Our aim was to locate the strain along [100] under uniaxial stress at which Cd4TeSe2S (Pmm2) has a minimum direct gap of 0.22 eV, allowing a deviation of 0.01 eV, and we did this through a series of PBEsol calculations in GPAW. Before these calculations, the crystal structures had been relaxed with r2SCAN. Only the settings -1.5, 0, +1.5 and +3 % were available for runs, and no values between them have been computed.

Our starting point was 0 %, where the calculation gave 0.30 eV. That was higher than wanted, but one run could not show which way to go, so we probed at +1.5 % as well and found 0.36 eV. Following a straight line through the previous two results, we expected to meet the target at about -2.0 %. The closest available setting, -1.5 %, gave 0.22 eV. The result matches the target of 0.22 eV within the tolerance, and with three runs made the search was finished.